### Memo: which of the crystals of space group Pmma that contain silicon meets the wanted density of states near the Fermi level

The question is which of 12 crystals of space group Pmma that contain silicon has a density of states near the Fermi level of 0.54 states/eV per atom, within 0.03 states/eV per atom. I calculate the density of states near the Fermi level with PBE in VASP 6.6.1, one candidate at a time. For each candidate, the volume per atom is known from earlier calculations:

```
candidate  volume per atom (Å³)
Hf2SiGe                   20.53
HfIrSi2                   15.99
Pd2SiGe                   15.32
HfPdSi2                   16.32
HfNiSi2                   15.17
ScVSi2                    15.28
Si3C                      15.77
Co2SiGe                   12.20
SiSn                      27.67
ZrPtSi2                   16.66
Si3Sn                     23.72
Pt2SiGe                   15.63
```

Earlier results for crystals of space group Pmma that contain silicon show that those with a larger volume per atom mostly have a lower density of states near the Fermi level. This relation guides the choice among the candidates.

First run: Si3Sn, giving 0.15 states/eV per atom. Since the result is below the target, I picked a crystal with a smaller volume per atom: ZrPtSi2, at 16.66 Å³. It gives 0.57 states/eV per atom. That is within tolerance of the target, so this is the crystal the search was for.